# Search for a given band gap among crystals of space group P1 that contain sulfur

For 8 crystals of space group P1 that contain sulfur, the band gap is calculated successively with PBE+D3(BJ) in GPAW until one is found with a value of 0.746 eV, within 0.070 eV.

The table below lists the mean nearest-neighbour distance of every candidate, taken from earlier calculations.

\begin{tabular}{lr}
\hline
candidate & mean nearest-neighbour distance (Å) \\
\hline
TaNbW2S8 & 2.42 \\
Mo3Se2S4 & 2.43 \\
ZnCdAsPS6 & 2.21 \\
Se2S7 & 2.12 \\
Si2Se3S & 2.23 \\
NbWMoS6 & 2.41 \\
SnSeS & 2.62 \\
Se8S & 2.38 \\
\hline
\end{tabular}

Among crystals of space group P1 that contain sulfur, previous calculations indicate that a larger mean nearest-neighbour distance generally accompanies a smaller band gap. The search is directed accordingly.

The first calculation concerns Se2S7 and yields a band gap of 1.431 eV. As the result is too high, Si2Se3S is chosen next, its mean nearest-neighbour distance of 2.23 Å being larger. It produces 1.676 eV. Against the expectation from the rule of thumb, Si2Se3S gives a value further from the target. The mean nearest-neighbour distance is therefore not the sole factor, and the search proceeds. Since the value exceeds the target, the search turns to a crystal with a larger mean nearest-neighbour distance, namely Mo3Se2S4 (2.43 Å). The result is 0.742 eV. This crystal is therefore the one sought, and the search concludes.